## ScN (rock salt): finding the biaxial strain in the (110) plane that gives a wanted density

We looked for the biaxial strain in the (110) plane at which the density of ScN (rock salt) comes to 4.254 g/cm³, allowing a tolerance of 0.008 g/cm³. Each run used r2SCAN in the unnamed code. Calculations are available only at the following settings: -0.75, 0, +0.75 and +1.5 %.

The first run, at 0 %, gives 4.304 g/cm³. The value so far is too high. Since stretching a crystal usually lowers its density, the next setting to try is +0.75 %, which gives 4.253 g/cm³. This is within the tolerance of the target, so the search stops here after two runs. An interpolation between the runs puts the point where the value equals 4.254 g/cm³ at about +0.735 %.